Search for a target substitution energy among point defects in crystals that contain lutetium

Among 8 point defects in crystals that contain lutetium, one with a substitution energy of 1.330 eV within 0.040 eV is sought. Candidates are calculated one after another using SevenNet-0 in SevenNet.

The table below lists the change in volume per atom of each candidate, taken from earlier calculations.

| candidate | crystal structure | defect | change in volume (%) |
|---|---|---|---|
| LaLuTa2O8 | C2 | Nb-doped, cell of 24 atoms | 0.3 |
| LuBi2ClO4 | P4/mmm | Br-doped, cell of 32 atoms | 1.0 |
| LaLuO3 | P3m1 | Ca-doped, cell of 30 atoms | 1.4 |
| Lu2AgIrBi2 | R3m | Co-doped, cell of 24 atoms | -1.2 |
| LuNi2B2C | I4/mmm | Mn-doped, cell of 30 atoms | 0.2 |
| LuScSi2O7 | C2 | F-doped, cell of 33 atoms | 2.0 |
| LuScAl2O6 | P-3m1 | F-doped, cell of 30 atoms | 1.1 |
| LuInCu2 | Heusler | Zn-doped, cell of 32 atoms | -1.3 |

Earlier calculations on point defects in crystals that contain lutetium indicate that change in volume per atom and substitution energy mostly rise together: a larger change in volume per atom usually accompanies a higher substitution energy. The candidates are chosen accordingly.

Br-doped LuBi2ClO4 is taken first and gives 0.329 eV.

As the result falls short of the target, the next candidate has a larger change in volume per atom. This is F-doped LuScSi2O7, at 2.0 %, which gives 1.332 eV.

With its result inside the tolerance, this crystal is the one sought, and no further candidates are examined.